The task is to determine the pressure at which the lattice parameter c of BiPO4 (Cmcm) reaches 6.94 Å, within 0.01 Å. This is addressed by calculations with PBEsol in VASP. Only the following settings can be evaluated: 0, 3, 6 and 12 GPa.

A first calculation at 0 GPa yields 7.19 Å.
At this stage the result is too high. It is known that pressure usually shortens the lattice parameters. The search therefore moves to 6 GPa, where the value is 7.04 Å.
Drawing a straight line through the two most recent results gives an estimate of about 10.0 GPa. At 12 GPa, the nearest setting available, the value is 6.93 Å.
The result agrees with the target of 6.94 Å within the tolerance, so no further runs are needed.